Selection of a crystal by maximum zone-centre phonon frequency without LO shift from crystals of space group Pmn2_1 that contain selenium

Among 9 crystals of space group Pmn2_1 that contain selenium, one with a maximum zone-centre phonon frequency without LO shift of 538.6 cm⁻¹, within 5.0 cm⁻¹, was sought. Candidates were calculated one after another with PBEsol in the unnamed plane-wave code. Earlier calculations had already given the mean nearest-neighbour distance for every candidate. These values are shown in the table.

| candidate | mean nearest-neighbour distance (Å) |
|---|---|
| Zn2SeS | 2.347 |
| FeTeSe | 2.395 |
| ZnCdSe2 | 2.485 |
| Cd2SeS | 2.548 |
| OsTeSe | 2.507 |
| Mg2SeS | 2.477 |
| RuTeSe | 2.500 |
| ZnBeSe2 | 2.268 |
| ZnHgSe2 | 2.489 |

Earlier results for crystals of space group Pmn2_1 that contain selenium showed that those with a larger mean nearest-neighbour distance mostly had a lower maximum zone-centre phonon frequency without LO shift. This trend guided the choice of candidates. Candidate 1, OsTeSe, gave a maximum zone-centre phonon frequency without LO shift of 266.9 cm⁻¹. Below target, so the search moved to a smaller mean nearest-neighbour distance: ZnBeSe2 (2.268 Å) gave 538.9 cm⁻¹. The match was found here, after two runs.